On the strain along [100] under uniaxial stress required for a given mean nearest-neighbour distance of CdSnS2 (P4/mmm)

The question considered here is which strain along [100] under uniaxial stress gives CdSnS2 (P4/mmm) a mean nearest-neighbour distance of 2.8096 Å, to within 0.0005 Å. It is answered with r2SCAN calculations carried out in VASP 6.6.1. The set of settings at which calculations were possible is limited to 0, +1, +2 and +3 %.

The first calculation, at +1 %, gives 2.8070 Å. This value is too low. Since a single run does not indicate in which direction to proceed, a second calculation is made at +2 %, which yields 2.8040 Å. Drawing a straight line through the two most recent results suggests about +0.1 %. The run is therefore made at 0 %, the nearest available setting, and yields 2.8099 Å. The target is thus reached within the tolerance, and the search ends here.